# Effect of biaxial strain in the (100) plane on the density of states near the Fermi level of AuRuGe2 (Pmn2_1), with a target value in view

At which biaxial strain in the (100) plane does the density of states near the Fermi level of AuRuGe2 (Pmn2_1) reach 0.311 states/eV per atom, within 0.020 states/eV per atom? I answer this with PBEsol calculations in SIESTA 5.4.2. Runs are available at -2, -1, 0, +1 and +2 % and at no other settings.

Starting at 0 %, I get 0.456 states/eV per atom.

This is too high. A single run does not tell me the direction, so I add a run at -2 % and get 0.304 states/eV per atom.

This meets the target within the tolerance, which ends the search after two runs.